### What biaxial strain in the (001) plane gives Ba2TaBiO6 (Fm-3m) the density we are after

The aim was a density of 7.604 g/cm³ for Ba2TaBiO6 (Fm-3m), within 0.020 g/cm³, by adjusting the biaxial strain in the (001) plane. All runs were PBE calculations in Quantum ESPRESSO. The set-up only allows runs at -0.8, 0, +0.8 and +1.6 %, so I can't check any intermediate values.

Starting at −0.8 %, I obtained 7.821 g/cm³. Because stretching a crystal usually lowers its density, a value that is too high tells you which side of the range to search. I therefore went to +0.8 % and got 7.639 g/cm³. Since the value moved towards the target without reaching it, I carried on in the same direction to +1.6 %, which gave 7.548 g/cm³. So the search ends without a match. The target, 7.604 g/cm³, falls between the results for the neighbouring settings +0.8 % and +1.6 %, and neither is within the tolerance. The closest result is 7.639 g/cm³, for +0.8 %. On a straight line between the two, the target would be met at about +1.11 %.